Using LDA in Quantum ESPRESSO 7.5, the minimum direct gap is calculated for one candidate after another, in order to find which of 10 crystals of two elements reaches 2.2 eV within 0.1 eV. For each candidate, the volume per atom has already been calculated. The values are as follows.

| candidate | structure | volume per atom (Å³) |
|---|---|---|
| BeSe | NiAs type | 14.092 |
| PbO | P4/nmm | 18.916 |
| Sc2O3 | R-3c | 11.195 |
| K2O | antifluorite | 19.517 |
| Ge3N4 | P6_3/m | 12.115 |
| MgO | zinc blende | 11.512 |
| Rb2Te | P6_3/mmc | 38.206 |
| Si3N4 | P6_3/m | 10.274 |
| SrS | rock salt | 25.705 |
| Li2O | antifluorite | 7.591 |

The choice is guided by earlier results for crystals of two elements: where the volume per atom is larger, the minimum direct gap mostly takes a smaller value. The first crystal calculated is Ge3N4, with a result of 2.4 eV. To lower the result, the search moves to a larger volume per atom: BeSe, with 14.092 Å³, gives 2.4 eV. Since the value is too high, a candidate with a larger volume per atom is chosen, namely PbO (18.916 Å³). The calculation gives 2.2 eV. The result matches the target of 2.2 eV within the tolerance, so this crystal is the one looked for, found after three runs.